# Tuning the minimum direct gap of BaSrZr2O6 (Amm2) by biaxial strain in the (100) plane

The biaxial strain in the (100) plane that brings the minimum direct gap of BaSrZr2O6 (Amm2) to 4.600 eV ± 0.006 eV is sought, using mBJ in VASP. Before the calculations, each structure was relaxed with PBEsol. Permitted settings for the runs are -2, -1, 0, +1 and +2 %. Intermediate values are not available.

At 0 %, the result is 4.624 eV.

The result exceeds the target. A second run at -1 %, to find the direction, gives 4.604 eV. With this result inside the tolerance, the search ends. It took two runs.